## Selecting one of the crystals that contain aluminium by its minimum direct gap

This section describes how I searched 12 crystals that contain aluminium for a minimum direct gap of 2.440 eV (within 0.100 eV), computing the minimum direct gap for each candidate in turn with LAK in VASP 6.6.1. Before these calculations, I relaxed all structures with PBE.

The following table lists the mean atomic mass of each candidate, which was known before the search.

| candidate | mean atomic mass (u) |
|---|---|
| AlIn5P6 (P-4m2) | 65.58 |
| Sc2AlInN4 (C2/m) | 35.97 |
| Al5In2As5P2 (R3m) | 57.22 |
| AlGaIn2P4 (Fmm2) | 56.28 |
| ScAlO3 (R32) | 23.99 |
| Sc2Al3InN6 (C2/m) | 30.81 |
| GaAl3N4 (Pm) | 25.84 |
| Al4Sb3As (P-43m) | 68.52 |
| Al5P4N (R3m) | 27.28 |
| AlInB2N4 (R3m) | 27.43 |
| ScAlGa2O6 (R3) | 30.74 |
| AlGaIn2As4 (Cm) | 78.25 |

I picked the next candidate using a trend seen in earlier results for crystals that contain aluminium, where those with a higher mean atomic mass mostly have a smaller minimum direct gap.

For the first candidate, AlGaIn2P4, the calculation gives 2.191 eV.

The value is below the target. Moving to a lower mean atomic mass, I calculated Sc2AlInN4, whose mean atomic mass is 35.97 u, and found 2.441 eV.

With this result, the crystal meets the target value 2.440 eV, and no further candidates were needed.